# On the biaxial strain in the (001) plane required for a given mean nearest-neighbour distance of MnBr2 (R-3m)

Calculations with rVV10, performed in the unnamed code, are used to determine the biaxial strain in the (001) plane at which MnBr2 (R-3m) attains a mean nearest-neighbour distance of 2.716 Å, to within 0.001 Å. The set of settings at which calculations were possible is limited to -0.8, 0, +0.8 and +1.6 %.

At 0 %, the initial run yields 2.702 Å. The value obtained so far is too low. Since stretching a crystal usually moves its atoms apart, the next run uses +1.6 %, which gives 2.716 Å. With this result inside the tolerance, the search is complete after two runs.